**Searching crystals that contain tantalum for a target formation energy**

To find a crystal among 14 crystals that contain tantalum with a formation energy of 0.63 eV/atom to within 0.10 eV/atom, sequential revPBE calculations were carried out in GPAW.

Prior calculations supplied the volume per atom for the candidates, which is tabulated as follows.

| candidate | volume per atom (Å³) |
|---|---|
| LiTaO3 (C2/c) | 12.86 |
| Li2TaNbO6 (R3) | 11.15 |
| TaCu (NiAs type) | 16.78 |
| Ta2NbVC2 (P3m1) | 13.47 |
| TaNbC2 (P4/mmm) | 11.34 |
| TaNi3 (Fm-3m) | 12.78 |
| TiTa2VC2 (P3m1) | 13.23 |
| TaNiSi (half-Heusler) | 15.38 |
| TaSi2Ge2C (P3m1) | 18.79 |
| TaCu (CsCl type) | 15.45 |
| TiTaCN (P3m1) | 10.64 |
| TiTaCu2 (Heusler) | 15.14 |
| TaW3 (Pm-3n) | 17.08 |
| Li2TaSbO6 (R3) | 10.99 |

Among crystals that contain tantalum, a larger volume per atom had mostly gone with a higher formation energy in earlier results, and this was used to select the next candidate.

The search started with TaCu (CsCl type) and obtained 0.20 eV/atom. The result fell short of the target, so a candidate with a larger volume per atom was calculated next. For TaCu (NiAs type), with 16.78 Å³, the result was 0.61 eV/atom. This value fell within the tolerance, so the crystal was accepted and the search was concluded.